### The density of states near the Fermi level of ZrTi3NbN5 (I4mm) as a function of biaxial strain in the (001) plane

The aim is to determine at which biaxial strain in the (001) plane the density of states near the Fermi level of ZrTi3NbN5 (I4mm) reaches 0.434 states/eV per atom, within 0.008 states/eV per atom. This is addressed with calculations at the PBE level in the unnamed plane-wave code. Calculations are available only at -3, -1.5, 0, +1.5 and +3 %.

Starting at 0 %, the calculation gives 0.411 states/eV per atom. The value is too low, and one run alone does not indicate the direction of change. A second run at -1.5 % is therefore made, giving 0.370 states/eV per atom.

A straight line through the two most recent results suggests the target near +0.8 %. The closest available setting is at +1.5 %, and there the value is 0.450 states/eV per atom. The results for 0 % and +1.5 %, two neighbouring settings, enclose the target of 0.434 states/eV per atom, and no setting between them is available. Neither result is within the tolerance. The closer one is +1.5 %, with 0.450 states/eV per atom, and a straight-line estimate reaches the target at about +0.9 %.